The minimum direct gap across crystals of space group Cm that contain selenium: a search for a set value

The task is to find which of 12 crystals of space group Cm that contain selenium has a minimum direct gap of 1.559 eV, within 0.090 eV. The minimum direct gap is calculated for one candidate at a time with HSE06@PBE in GPAW. The crystal structures had been relaxed beforehand with PBEsol.

For each candidate, the mean atomic mass is known in advance. The values are as follows.

```
candidate,mean atomic mass (u)
Ge4Sn2Te3Se3,95.6
Cd6TeSe2S3,88.0
Zn4HgSe2S3,71.6
Mg4TeSe3,57.7
Cd4Pb4SeS7,98.9
Ca4TeSe3,65.6
Ge5Te2Se2S,80.8
CsRb3Se6,86.3
Cd7HgSe8,101.2
Zn4Se3S,66.3
Tl3AsSe2S,125.4
MgZn2CdSe4,72.9
```

Earlier results show that for crystals of space group Cm that contain selenium the minimum direct gap is mostly smaller when the mean atomic mass is higher. The choice of candidates follows this trend.

1. Starting with MgZn2CdSe4, the calculated minimum direct gap is 2.235 eV.
2. As the result lies above the target, CsRb3Se6 is chosen next for its higher mean atomic mass of 86.3 u. It yields 1.539 eV.

This lies within the tolerance, which identifies this crystal as the one sought.